## Finding a crystal with a chosen elastic constant C11 among elemental crystals

Which of 10 elemental crystals has an elastic constant C11 of 223.0 GPa, within 20.0 GPa? The elastic constant C11 is calculated with revPBE in SIESTA 5.4.2, one candidate at a time. The mean nearest-neighbour distance of every candidate is known from previous calculations and is tabulated as follows.

| candidate | mean nearest-neighbour distance (Å) |
|---|---|
| C (P6_3/mmc) | 1.5539 |
| W (bcc) | 2.7714 |
| Sn (I4/mmm) | 3.3903 |
| Hg (I4/mmm) | 3.1729 |
| Ti (fcc) | 2.9317 |
| Mg (hcp) | 3.1890 |
| Ni (fcc) | 2.5073 |
| Au (fcc) | 2.9752 |
| Si (P6_3/mmc) | 2.3801 |
| Ba (bcc) | 4.2280 |

For elemental crystals, previous results indicate that the elastic constant C11 is mostly lower where the mean nearest-neighbour distance is larger. Candidates are chosen accordingly. The first candidate is Sn, whose elastic constant C11 comes out as 50.7 GPa. The value lies below the target. The next candidate has a smaller mean nearest-neighbour distance: Au, at 2.9752 Å, which gives 140.8 GPa. From a straight line through the last two points, a mean nearest-neighbour distance of about 2.5965 Å is expected to meet the target. Ni comes closest at 2.5073 Å and gives 221.6 GPa. This crystal is the one sought, and the search ends here.